For AlN (rock salt), the share of Al replaced by In is varied until the band gap reaches 5.108 eV, within 0.300 eV. Each value comes from r2SCAN+D3(BJ) in VASP. The geometries used here were relaxed with PBE in a separate step. Runs are only possible at the settings 0, 25, 50, 75 and 100 %.

Starting at 25 %, the result is 2.586 eV. The result lies below the target. To find the direction, a second run at 0 % follows, giving 5.293 eV. This is within the tolerance, so the search ends.